The aim was to find the biaxial strain in the (010) plane at which the volume per atom of Si4Ge11Sn (Pm) reached 24.656 Å³, within 0.040 Å³. This was answered with GFN1-xTB calculations in tblite. Runs were possible only at the following settings: -1, 0, +1 and +2 %.

The first run, at 0 %, gave 24.073 Å³. With the value so far too low, the search moved to the side indicated by the physics, because stretching a crystal usually gives it more volume. The run at +2 % gave 24.655 Å³. With this the target was reached within the tolerance. The search took two runs in total.